### Using the biaxial strain in the (001) plane to reach a given density for Zr3N2O3 (Cmc2_1)

We look for the biaxial strain in the (001) plane that brings the density of Zr3N2O3 (Cmc2_1) to 5.29 g/cm³, with a tolerance of 0.01 g/cm³, using PET-OMAD-S+D3(BJ) calculations in UPET. The set of available settings is limited to -2.25, -1.5, -0.75 and 0 %.

A first run at −0.75 % yields 5.26 g/cm³.

The current value is too low, and stretching a crystal usually lowers its density. This points towards −1.5 %, where the result is 5.31 g/cm³. Between −1.5 % and −0.75 % the result passes through 5.29 g/cm³, but neither setting gives a value within the tolerance. The nearer one is −1.5 %, with 5.31 g/cm³. On a straight line between the two results, the target would sit at approximately −1.20 %.